**Crystals of three elements: screening by minimum direct gap**

This entry searches 16 crystals of three elements for a minimum direct gap of 1.630 eV within 0.080 eV. Each candidate is calculated in turn with PBEsol in VASP 6.6.1.

The following values of volume per atom come from earlier calculations on the candidates.

| candidate | structure | volume per atom (Å³) |
|---|---|---|
| AlGa4Sb5 | I-4 | 28.73 |
| Cd4Se3S | Cm | 27.35 |
| GeSnO3 | Amm2 | 13.35 |
| Mg2SnF6 | P-62m | 13.54 |
| MgZnSe2 | Pmc2_1 | 24.27 |
| ZnCd7S8 | P3m1 | 24.11 |
| Au2GeO2 | C2/c | 15.60 |
| Mg5TeSe4 | I4/m | 21.34 |
| CsRbSe | P4/nmm | 44.77 |
| CdGeN2 | I-42d | 13.02 |
| LiAgTe | Pnma | 21.16 |
| CaTa2O6 | P4_2/mnm | 12.55 |
| Sc5BN6 | P3m1 | 12.92 |
| LuGaO3 | R3m | 12.67 |
| TaTlF8 | Amm2 | 13.74 |
| Cd4SeS3 | P-43m | 25.62 |

Earlier results for crystals of three elements show that those with a larger volume per atom mostly have a smaller minimum direct gap. This trend guides the choice of candidates, and it applies only to crystals of three elements. Starting with CaTa2O6, the calculated minimum direct gap is 2.640 eV. This is too high, so a crystal with a larger volume per atom is next: Mg5TeSe4, with 21.34 Å³. It gives 1.639 eV. The value lies within the tolerance, so this crystal is the answer to the search.